Target: work function of 4.353 eV, tolerance 0.060 eV. Candidates: 13 films that contain lead. Method: PBEsol. Program: VASP 6.6.1. Calculations are made one candidate at a time. For each candidate, the mean nearest-neighbour distance from earlier calculations is as follows.

| candidate | crystal structure | film | mean nearest-neighbour distance (Å) |
|---|---|---|---|
| RuPbO4(100) | P-42_1m | 7.1 Å | 1.91 |
| In2Pb3Bi5(110) | – | 12 Å, In at the surface | 3.35 |
| PdPb2(101) | I4/mcm | 4.4 Å | 2.79 |
| PtPb4(001) | Ccce | 13.3 Å | 2.79 |
| RhPb(10-10) | P6/mmm | 13.1 Å | 2.72 |
| GePbC(11-20) | P-3m1 | 7.7 Å | 2.00 |
| Fe2RuPb(110) | Heusler | 4.3 Å | 2.52 |
| SrVPbO4(001) | – | 13 Å, Pb at the surface | 2.11 |
| PbBi(110) | P4/mmm | 9.8 Å | 3.33 |
| Y2Pd2Pb(100) | P4/mbm | 7.7 Å | 2.83 |
| Cs2SnPbTe4(100) | – | 7 Å, Cs at the surface | 3.12 |
| CaCdPb(10-10) | P-62m | 6.7 Å | 3.05 |
| Mg5Pb(10-10) | P-62m | 19.3 Å | 3.14 |

In earlier results for films that contain lead, crystals with a larger mean nearest-neighbour distance mostly had a smaller work function, and this is used to direct the search.

Run 1, PbBi(110): 3.758 eV.

The value is too low. CaCdPb(10-10), with its smaller mean nearest-neighbour distance of 3.05 Å, is calculated next and yields 3.369 eV.

Contrary to the guiding assumption, CaCdPb(10-10) gives a value further from the target. Mean nearest-neighbour distance alone does not account for the result. Further candidates are calculated. To raise the result, Fe2RuPb(110) is chosen, whose mean nearest-neighbour distance is smaller (2.52 Å). Its value is 4.354 eV.

This crystal is the one sought, and the search ends.